Which of the crystals of space group Pmmm has the wanted Debye temperature

Among 10 crystals of space group Pmmm, which one has a Debye temperature of 551.79 K, within 10.00 K? Calculations with MACE-MPA-0 in MACE 0.3.16 check one candidate at a time.

Earlier calculations provide the mean nearest-neighbour distance. The table shows it for each candidate.

```
candidate   mean nearest-neighbour distance (Å)
TiCrCN                                   2.0273
ScNbGa2                                  2.8500
TiCoCu2                                  2.4274
ScVGa2                                   2.7152
ZrHfTi2N4                                2.1953
TiCoCuPt                                 2.6020
BaSrZrTiO6                               2.1876
FeNi2Mo                                  2.5014
Ba2ScCu3O7                               2.0627
ScTaGa2                                  2.8449
```

Earlier results for crystals of space group Pmmm show that a larger mean nearest-neighbour distance mostly goes with a lower Debye temperature. We use this to choose.

First candidate: TiCrCN. Result: 711.46 K.

Above the target. The next candidate, TiCoCu2, has a larger mean nearest-neighbour distance of 2.4274 Å. It gives 309.68 K.

The last two results give a straight line. The target lies at a mean nearest-neighbour distance of about 2.1863 Å. Of the candidates left, BaSrZrTiO6 is closest (2.1876 Å). It gives 553.98 K.

BaSrZrTiO6 gives 553.98 K, within the tolerance. Done after three runs.